Among 11 films that contain mercury, we look for a work function of 4.942 eV, within 0.090 eV. Calculations with PBE in the unnamed code test the candidates one after another. We start from earlier calculations. They give the following mean nearest-neighbour distance for the candidates.

```
candidate          crystal structure                    film  mean nearest-neighbour distance (Å)
MgHgS2(110)                   P4/mmm                  10.9 Å                                 2.64
GaHg2PtPb2(11-20)               R-3m                   9.5 Å                                 2.86
Au9HgSn2(100)                     C2                  13.1 Å                                 2.83
NaHg2(10-10)                  P6/mmm                  13.4 Å                                 3.14
Ba4CdHgSn2(10-10)               R-3m                   3.5 Å                                 3.37
TiCo2Hg(110)                 Heusler                   4.3 Å                                 2.33
SrAg2Hg(001)                    Cmcm                  11.3 Å                                 2.95
FeHgPt2(110)                  P4/mmm                   6.1 Å                                 2.67
Ti2AlHg(110)                       –  8 Å, Hg at the surface                                 2.82
ZnHgPd2(101)                       –  9 Å, Hg at the surface                                 2.64
Sr3Hg2(100)                   P4/mbm                   4.6 Å                                 3.30
```

For films that contain mercury, earlier results help. When the mean nearest-neighbour distance is larger, the work function is mostly smaller. The choice follows this trend.

The search begins with Ba4CdHgSn2(10-10). It gives 2.600 eV. The value is below the target. Next is MgHgS2(110), with a smaller mean nearest-neighbour distance of 2.64 Å. It gives 4.972 eV. That is close enough to 4.942 eV. The search ends after two runs.